The question for this entry: at which share of Ta replaced by Bi does the lattice parameter b of Ta2O5 (Cmmm) reach 13.0737 Å, within 0.0100 Å? We answer it with r2SCAN+SOC calculations in the unnamed code. The setup allows runs at 0, 8.33, 12.5 and 25 % and at nothing in between.

Our first setting is 25 %. It gives 13.2322 Å.

The first run sat at one end of the available range and came out too high, so only settings on one side remain. The next run uses 8.33 % and gives 13.1011 Å.

Since the last step fell short, the next setting is 0 %, beyond it. It yields 13.0303 Å.

The search ends without a match. The target of 13.0737 Å lies between the results for 0 % and 8.33 %, which are neighbouring settings, but neither result is within the tolerance. The closer one is 8.33 %, with 13.1011 Å. A straight line between the two results reaches the target at about 5.1 %.